The aim is to find the strain along [111] under uniaxial stress at which PbSe (rock salt) has a mean nearest-neighbour distance of 3.047 Å, within 0.001 Å. Method: PBEsol in the unnamed code. Calculations can be done at -3.6, -2.4, -1.2 and 0 % and at no other setting.

First run: -3.6 %, result 3.042 Å.

-2.4 % comes next, because stretching a crystal usually moves its atoms apart and the value so far is too low. It gives 3.044 Å.

The step helped but not enough. Going further, to -1.2 %, gives 3.047 Å.

That result is close enough to 3.047 Å. The search stops after three runs.